Sought: the biaxial strain in the (111) plane at which the strain normal to the plane of Nb3Pt (Pm-3n) reaches 3.81 %, within 0.30 %. This is answered by calculations with PET-OMAD-S in UPET 0.3.1. Runs can be performed at the following settings only: -3, -1.5, +1.5 and +3 %.

First, +3 % is tried, giving -3.33 %.

So far the result is too low. It is known that a crystal that is stretched in a plane usually gets thinner across it. The next setting was therefore +1.5 %, which gave -1.67 %.

A linear estimate from the last two runs puts the target near -3.5 %. The closest setting available is -3 %, which gives 3.61 %.

With this, the target of 3.81 % is matched within the tolerance. The search ends here.

A summary of every run is given below, in the order of execution.

| strain (%) | normal strain (%) |
|---|---|
| 3 | -3.33 |
| 1.5 | -1.67 |
| -3 | 3.61 |